Using PBE+D3(BJ) in SIESTA, we search for the biaxial strain in the (0001) plane that gives Zn3SeS2 (P3m1) a minimum direct gap of 1.51 eV, within 0.01 eV. The settings available for the runs were -4.5, -3, -1.5 and 0 %, and no others.

Our first run is at 0 %, and it comes out at 1.69 eV. Because the starting setting was already at the edge of the range, a result that is too high leaves the search with only one direction to move in. Trying −3 % next gives 1.62 eV. The step helped but fell short, so we push on to −4.5 %. The result is 1.51 eV. With this result inside the tolerance, we can stop the search.